Using PBEsol in VASP 6.6.1, we determined the pressure required for the lattice parameter c of NaTaN2 (R-3m) to equal 16.2940 Å within 0.0300 Å. Runs are available at 0, 2.5, 5, 7.5 and 10 GPa and at no other settings.

At 5 GPa, the initial run gave a value of 16.5919 Å. The current result was too high, and given that pressure usually shortens the lattice parameters, the appropriate next setting was 10 GPa. This run returned 16.3137 Å. The result is within the tolerance, and no further runs were needed. In total the search took two runs.